The question was at which pressure the density of SiGe2C (P3m1) reaches 4.69 g/cm³, within 0.01 g/cm³. It was answered by calculations with rev-vdW-DF2 in VASP 6.6.1. The settings at which runs are possible are limited to 0, 0.5, 1 and 1.5 GPa.

A first run was made at 1 GPa and gave 4.72 g/cm³. It is known that pressure raises the density. With the current value too high, the search was therefore moved to 0.5 GPa, where 4.68 g/cm³ was found. With this result the target of 4.69 g/cm³ is reached within the tolerance, and the search was ended after two runs.